For KNbO3 (R3m), which share of O replaced by Cl gives a lattice parameter c of 7.265 Å, within 0.004 Å? We answer this with calculations in VASP, using PBE. A run may be requested at 0, 4.76, 8.33 and 16.67 %, but not at any other setting.

At 16.67 %, the starting point, the result is 7.272 Å. With the first setting already at the limit of the range and its result too high, every remaining candidate lies on one side. Next in line is 4.76 %, with a result of 7.114 Å.

The target lies between the results at 4.76 % and at 16.67 %, so the next run is at 8.33 %, between the two. It gives 7.254 Å. Since 8.33 % and 16.67 % are adjacent settings whose results lie on opposite sides of 7.265 Å, and neither is close enough, no setting satisfies the tolerance. The best available is 16.67 %, which gives 7.272 Å. Linear interpolation suggests the target would lie at about 13.4 %.